### Finding the pressure that gives Ge3Sn4 (C2/m) its wanted mean nearest-neighbour distance

For Ge3Sn4 (C2/m), we search for the pressure that yields a mean nearest-neighbour distance of 2.86 Å within 0.01 Å, running PBE calculations in VASP 6.6.1. Runs are available at 0, 2, 4, 6 and 8 GPa and at no other settings.

The search starts at 0 GPa, where the result is 2.92 Å. The current result is too high, and pressure usually brings the atoms closer together. The next run therefore uses 2 GPa and yields 2.88 Å.

We continue in the same direction to 4 GPa, since the last step did not go far enough. It gives 2.86 Å. This is within the tolerance of the target value, so the search ends.